Screening crystals that contain gallium for a set Young's modulus

Among 11 crystals that contain gallium, we search for one with a Young's modulus of 123.03 GPa, within 3.00 GPa, calculating each candidate in turn with PET-OMAD-S in UPET. The following table collects the formation energy of each candidate, as known from earlier calculations.

| candidate | structure | formation energy (eV/atom) |
|---|---|---|
| Ga3In5Sb5P3 | Pm | −0.10 |
| Zr2GaBi | Amm2 | −0.42 |
| Ga4In3N7 | R3m | −0.28 |
| YAlGaInN4 | Cm | −0.78 |
| AlGaIn3As3P2 | Cm | −0.27 |
| Ga7As3N4 | R3m | −0.15 |
| YTaGa3Ag3 | P-4m2 | −0.14 |
| GaSbP6 | R3m | −0.02 |
| Al6GaBP8 | P-42m | −0.46 |
| AlGaIn2Sb4 | I-4 | −0.09 |
| GaPt6As | P4/mmm | −0.24 |

In earlier results for crystals that contain gallium, candidates whose formation energy is higher mostly have a Young's modulus that is lower. This guides which one the search tries.

The first candidate is AlGaIn3As3P2, and its Young's modulus comes out at 78.70 GPa.

That is too low, so we pick a crystal with a lower formation energy: Al6GaBP8, with −0.46 eV/atom. It gives 125.05 GPa.

That matches the target of 123.03 GPa, and the search ends after two runs.